### Search over thickness of a film with (110) faces for a target minimum direct gap in SrF2 (fluorite)

The aim is to find the thickness of a film with (110) faces for which SrF2 (fluorite) has a minimum direct gap of 7.76 eV, with a tolerance of 0.02 eV. Each run is a calculation with HSE06@PBE in GPAW 26.7.0. The atomic positions and cell shapes were taken from a prior relaxation with r2SCAN. Calculations are available only at the following settings: 4.1, 8.2, 12.2 and 16.3 Å.

We start at 16.3 Å, which gives 7.45 eV. With the first run at the edge of the range and its value too low, there is just one direction left. We continue with 8.2 Å and obtain 7.50 eV. The last step went the right way but not far enough, so the next run is at 4.1 Å, further on. It gives 7.77 eV. Since this is within the tolerance, the search is complete.